**Dependence of the minimum direct gap of In2Cd3GeO8 (Cm) on strain along [100] under uniaxial stress**

Calculations with LDA, performed in VASP, are used to determine the strain along [100] under uniaxial stress at which In2Cd3GeO8 (Cm) attains a minimum direct gap of 0.610 eV, within 0.004 eV. Results may be obtained at -3, -2, -1 and 0 %, but not at intermediate or other settings.

Starting at 0 %, the calculation gives 0.553 eV. The value from the first run was too low, and that run already used an extreme setting. So the search can only go one way. -2 % comes next and gives 0.611 eV. As this is within the tolerance of the target value, no further runs were made. The search required two runs.